At which biaxial strain in its plane does Ga2SeS (single layer) reach an effective electron mass of 0.453 mₑ, within 0.003 mₑ? Runs with LDA in FLEUR answer this. The grid of settings is fixed at -1, -0.5, 0 and +1 %, so every run has to use one of these.

The first calculation, at 0 %, returns 0.438 mₑ. The value is below target. To find the direction, a second run at -0.5 % gives 0.447 mₑ.

Drawing a line through the last two results gives about -0.83 %. At -1 % the result is 0.454 mₑ. 0.454 mₑ at -1 % is within tolerance. Search closed after three runs.